For W3MoTe6Se2 (Pm), the biaxial strain in the (001) plane is sought that gives a volume per atom of 23.718 Å³, with a tolerance of 0.070 Å³. All runs use r2SCAN+D3(BJ) in VASP. Only the settings -4.5, -3, -1.5 and 0 % are available for the calculations.

An initial run at −1.5 % returns 24.164 Å³. The current result is too high. It is known that stretching a crystal usually gives it more volume, so the search moves to −4.5 %, where the value is 23.243 Å³.

Drawing a straight line through the two latest results puts the target near −3.0 %, so the next run is at −3 %. It gives 23.727 Å³. With this result inside the tolerance, the search is concluded.

Each of the runs described is set out in the table that follows, in the order performed.

| strain (%) | volume per atom (Å³) |
|---|---|
| −1.5 | 24.164 |
| −4.5 | 23.243 |
| −3 | 23.727 |